## Finding the biaxial strain in the (001) plane that gives Sc3AlN4 (P2_1/m) a chosen band gap

The question is this. At what biaxial strain in the (001) plane does the band gap of Sc3AlN4 (P2_1/m) reach 0.474 eV, within 0.020 eV? We answer it with r2SCAN calculations in VASP. The available settings are -3.6, -2.4, -1.2 and 0 %. No others can be run.

Run one, at -3.6 %, returns 0.339 eV.

The first setting was the outermost one available. Its value was too low. So the remaining choices all lie on one side. We try -1.2 % next and obtain 0.569 eV.

Fit a straight line to the last two points. It meets the target at about -2.2 %. So the next run is at -2.4 %, the nearest setting, and gives 0.460 eV.

That lies within the tolerance. The search is complete after three runs.